## Finding the pressure that gives Ta3SeI7 (P6_3mc) a prescribed minimum optical phonon frequency

The minimum optical phonon frequency of Ta3SeI7 (P6_3mc) is to be brought to 27.72 cm⁻¹, with a tolerance of 0.80 cm⁻¹, by varying the pressure. All values are obtained from PET-MAD-S 1.6+D3(BJ) calculations in UPET 0.3.1. The settings at which a calculation may be performed are restricted to 0, 2, 4 and 8 GPa.

The search is begun at 2 GPa, where 22.34 cm⁻¹ is found.

A value below the target is obtained, and a second point is needed to see the trend. At 4 GPa, the result is 27.52 cm⁻¹.

This is within the tolerance, and the search is ended.